Which of 9 crystals that contain selenium has a band gap of 1.284 eV, within 0.050 eV? I calculate the band gap with LDA in VASP 6.6.1, one candidate at a time.

I do not need to calculate the mean atomic mass. It is known for all candidates and listed here.

```
candidate,structure,mean atomic mass (u)
GeBiSbSe4,R3m,102.8
Y4Te4SeS,Imm2,97.7
Mg4TeSe3,Cm,57.7
PtSnSe4,P2/m,104.9
SnSeS,I4_1md,76.6
Sn2SeS3,Pm,68.8
GeSeS,I2_12_12_1,61.2
Al2TeSe,R3m,65.1
CsKCdSe2,P-4m2,88.5
```

Among crystals that contain selenium, a higher mean atomic mass mostly goes with a smaller band gap, as earlier results show. This tells me which candidate to try.

I begin the search with Sn2SeS3 and obtain a band gap of 0.831 eV.

The result lies below the target. Next I take Mg4TeSe3, with a lower mean atomic mass of 57.7 u, and obtain 1.935 eV.

From the last two results, a straight line suggests a mean atomic mass near 64.2 u. I take Al2TeSe, the nearest of those left at 65.1 u, and obtain 0.826 eV.

Fitting a straight line through the two latest results, I estimate a mean atomic mass of about 62.0 u. No remaining crystal is closer than GeSeS, with 61.2 u, which gives 1.276 eV.

GeSeS meets the target with 1.276 eV, after four runs.